Here the goal is a density of 6.70 g/cm³ for Nb2Mo2Se7S (P3m1), to within 0.01 g/cm³, by adjusting the strain along [1-100] under uniaxial stress. I did the calculations with PBE+D3(BJ) in GPAW. For this I'm restricted to runs at -1.6, -0.8, 0, +0.8 and +1.6 %.

First I tried 0 %. That gives 6.64 g/cm³. So far the value is too low. We know that stretching a crystal usually lowers its density, so the next setting I tried was −1.6 %. It gave 6.70 g/cm³. This is close enough to 6.70 g/cm³, so no further runs were needed.